Candidates among crystals of space group P3m1 for a required bulk modulus

For 10 crystals of space group P3m1, the bulk modulus is computed one by one with PET-MAD-S 1.6 using UPET, until a value of 43.86 GPa within 3.00 GPa is found.

The volume per atom of each candidate is known from earlier calculations and is listed in the following table.

```
candidate,volume per atom (Å³)
Al2CuRh,13.96
Zn3Cd3Se2S4,23.44
CdHgTeSe,32.30
Zn2Cd2SeS3,23.19
Ga3AsPN,17.95
Al5In3P8,22.43
VGe2B,15.15
TaW3CN3,10.42
Mg4TeSe3,28.10
Cd2SeS,27.02
```

In earlier results for crystals of space group P3m1, the volume per atom and the bulk modulus mostly change in opposite directions: a larger volume per atom is accompanied by a lower bulk modulus. The choice of candidates follows this trend.

For Ga3AsPN, the first candidate, a bulk modulus of 92.44 GPa is calculated.

Too high a value calls for a larger volume per atom, and Al5In3P8, with 22.43 Å³, is calculated next, yielding 75.20 GPa.

By a straight line through the last two points, the target lies near a volume per atom of 30.57 Å³. CdHgTeSe, with 32.30 Å³, comes closest and gives 41.83 GPa.

The crystal looked for is thus identified, its result matching the target of 43.86 GPa.